**On the dependence of the maximum zone-centre vibration frequency of YSb (rock salt) on share of Sb replaced by P**

Calculations with PET-OMAD-S, run in UPET 0.3.1, are used to locate the share of Sb replaced by P at which the maximum zone-centre vibration frequency of YSb (rock salt) comes to 192 cm⁻¹, with a tolerance of 6 cm⁻¹. Calculations are available at 0, 25, 50, 75 and 100 % and at no other settings.

The search opens with a run at 0 %, which gives 169 cm⁻¹. The first run was placed at one end of the range of settings, and its result came out too low. Only settings on one side are left to try, so the search moves to 50 %, which gives 216 cm⁻¹.

A straight line through the last two runs reaches the target at about 24 %. The nearest available setting is 25 %, which gives 191 cm⁻¹. The target of 192 cm⁻¹ is thereby met within the tolerance, after three runs in all.